Here the task is to find which strain along [0001] under uniaxial stress gives BN (P-6m2) a volume per atom of 8.895 Å³, within 0.007 Å³, and r2SCAN+rVV10 calculations in the unnamed code do the work. We're limited here, because the only settings available for a run are 0, +0.5, +1 and +1.5 %.

First we try +1.5 %. That gives 8.939 Å³. What we have so far is too high. Physics helps here: stretching a crystal usually gives it more volume. Following that, the next setting is +1 %, and it gives 8.895 Å³. So we have hit the target of 8.895 Å³ within the tolerance, and it took two runs in total.